# Finding the biaxial strain in the (010) plane that gives SiGe11 (Cm) a chosen in-plane stress

We want the in-plane stress of SiGe11 (Cm) at 0.714 GPa, within 0.100 GPa. Calculations with PET-OMAD-S in UPET 0.3.1 tell us which biaxial strain in the (010) plane achieves this. The answer has to come from a fixed set of settings, because runs are possible only at -1, -0.5, +0.5 and +1 %.

We begin at -0.5 %, which gives -0.710 GPa.

So far the result is too low. We know that more stretching needs more tensile stress. This points us to +0.5 %, and the run there gives 0.703 GPa.

We are now within the tolerance, so no further run is needed. The search takes two runs in total.